Among 17 crystals of space group P-4m2, a crystal with a mean nearest-neighbour distance of 2.3951 Å, within 0.0300 Å, is sought. Calculations with r2SCAN in VASP 6.6.1 are carried out for one candidate after another.

The mean atomic mass of each candidate is already known and is listed below.

| candidate | mean atomic mass (u) |
|---|---|
| Zr2Ag2Si3Ge | 69.4 |
| Ga2SbP | 73.0 |
| Nb6InPt | 108.4 |
| AlAgS2 | 49.7 |
| AlAgTe2 | 97.5 |
| TiSiC2 | 25.0 |
| ScTaO4 | 48.3 |
| AlAgSe2 | 73.2 |
| YGaAs2 | 77.1 |
| Al2GaInP4 | 45.3 |
| MgScGaC2 | 32.6 |
| GePbC2 | 76.0 |
| SiGe3 | 61.5 |
| In3BP2N2 | 55.7 |
| Ge6SnPb5 | 132.5 |
| In4SbP2N | 82.1 |
| Ca3Zr3In2C2 | 64.8 |

For crystals of space group P-4m2, earlier results indicate that the mean atomic mass and the mean nearest-neighbour distance mostly rise together. Candidates were therefore chosen on this basis. For the first candidate, YGaAs2, a value of 2.5798 Å is found. A crystal with a lower mean atomic mass is required, as the last value is too high. In3BP2N2, whose mean atomic mass is 55.7 u, yields 2.1342 Å. A straight line through the last two results puts the target at a mean atomic mass of about 68.2 u. Of the remaining candidates, Zr2Ag2Si3Ge comes closest (69.4 u), and it gives 2.7098 Å. The straight line through the two latest results indicates a mean atomic mass of about 61.9 u. Among those left, SiGe3, at 61.5 u, is nearest. It yields 2.4221 Å. The target 2.3951 Å is thereby met, so this crystal was taken as the one looked for.